# Te (P3_121): biaxial strain in the (0001) plane required for a given mean nearest-neighbour distance

For Te (P3_121), the mean nearest-neighbour distance is to be brought to 2.9245 Å, within 0.0010 Å, by choice of biaxial strain in the (0001) plane. Each run is a calculation with PBE+D3(BJ) in VASP 6.6.1. Runs can be carried out at -3, -1.5, 0, +1.5 and +3 % and at no other setting.

A first calculation at -3 % returns 2.9304 Å. The first run lies at a limit of the range, and its result is too high. Only one direction is left. The run at -1.5 % gives 2.9249 Å. The deviation from the target 2.9245 Å is within the tolerance. The search ends here.